### The effective electron mass of Li2TeO3 (Cc) as a function of biaxial strain in the (100) plane

Using LDA in VASP, we search for the biaxial strain in the (100) plane that gives Li2TeO3 (Cc) an effective electron mass of 1.06 mₑ, within 0.01 mₑ. The settings available for the runs were -1, -0.5, 0, +0.5 and +1 %, and no others.

We start at -0.5 %, which gives 0.98 mₑ. Since the value is too low and one run leaves the direction open, we add a run at 0 %, giving 0.91 mₑ. A linear estimate from the last two runs puts the target near -1.07 %, so we run at -1 %, the closest setting available, and get 1.06 mₑ. That is close enough to the target of 1.06 mₑ, and the search stops after three runs.